## Locating a crystal with a given Debye temperature among crystals of space group I4/mmm

In this exercise, the Debye temperature of 13 crystals of space group I4/mmm is calculated one candidate at a time, using EAM in LAMMPS 22 Jul 2025, until one comes within 5 K of 229 K.

For each candidate the mean nearest-neighbour distance is known from earlier work, and the values are shown below.

```
candidate,mean nearest-neighbour distance (Å)
Fe2CoNi,2.51
Fe2CoPt,2.56
Al2NiPt5,2.73
Fe2CoNi2,2.51
Fe2PdPt,2.62
Al2Ni5Pt,2.59
Co2Cu,2.50
Ta2Mo3,2.76
Co2Ni5Pt,2.51
Fe2CoPd,2.60
AlAg8,2.88
Ti2TaW5,2.78
Fe3Co2,2.45
```

Among crystals of space group I4/mmm, a larger mean nearest-neighbour distance has mostly gone with a lower Debye temperature in earlier results. This helps us decide which candidate to try.

We start with Fe3Co2. Its Debye temperature is calculated to be 434 K. This is too high, so the next candidate should have a larger mean nearest-neighbour distance: AlAg8, with 2.88 Å. It gives 229 K. That matches the target of 229 K within the tolerance, and the search is complete after two runs.